Search among crystals that contain oxygen for a wanted volume per atom

Target volume per atom 19.669 Å³, tolerance 0.300 Å³, among 16 crystals that contain oxygen. Calculations one candidate at a time, revPBE in GPAW. The table gives the known mean atomic mass of each candidate.

```
candidate         structure  mean atomic mass (u)
AgHgO                P4/mmm                   108
NaAgO                P4/mmm                    49
SrSnO3     cubic perovskite                    51
BaZrO3     cubic perovskite                    55
MgZnO2                 R-3m                    30
ZrHfO4                P-4m2                    56
LiTaO3                  R-3                    47
VO2                fluorite                    28
ZnO               rock salt                    41
ZrHfSi2O8             I-4m2                    38
MgO               rock salt                    20
SiGeO4                 Cmmm                    27
HfO2               fluorite                    70
AlGaO3                  R32                    29
GeO2                 P6_222                    35
Li2TaNbO6                R3                    38
```

Earlier results for crystals that contain oxygen show that a higher mean atomic mass mostly goes with a larger volume per atom. This guides the choice of the next candidate. For VO2, calculated first, the result is 9.169 Å³. Being below the target, this result points to a crystal with a higher mean atomic mass. AgHgO, whose mean atomic mass is 108 u, gives 19.560 Å³. This crystal is the one sought. Search complete.